It is to be found which of 13 crystals that contain lithium reaches a formation energy of −1.3129 eV/atom to within 0.0600 eV/atom. For this, SevenNet-0+D3(BJ) calculations in SevenNet are run on one candidate at a time.

The following table lists the volume per atom of the candidates, taken from earlier calculations.

| candidate | structure | volume per atom (Å³) |
|---|---|---|
| LiTaO3 | R-3 | 11.115 |
| LiAgF2 | R-3m | 12.070 |
| Li2AgF3 | C2/m | 10.714 |
| LiBr | rock salt | 19.294 |
| Li2HgGeO4 | C222_1 | 12.776 |
| SrLi3InTe4 | P-43m | 32.755 |
| LiTa2CuO6 | R-3 | 10.923 |
| BaLiGaF6 | P-31c | 14.924 |
| KLiTaNbO6 | R3 | 12.511 |
| RbLiS | P4/nmm | 22.729 |
| BaLi2MgP2O8 | P-3m1 | 11.993 |
| LiTa2AuO6 | R3 | 11.703 |
| LiBF4 | Cmcm | 10.541 |

Among crystals that contain lithium, a larger volume per atom has mostly been found together with a higher formation energy in earlier results. The choice of the next candidate is guided by this. A first calculation was made for KLiTaNbO6, giving −2.6008 eV/atom. The value is too low. The search moves to a larger volume per atom. For RbLiS, with 22.729 Å³, the result is −1.3289 eV/atom. The target of −1.3129 eV/atom is met by this crystal, so the search is ended here.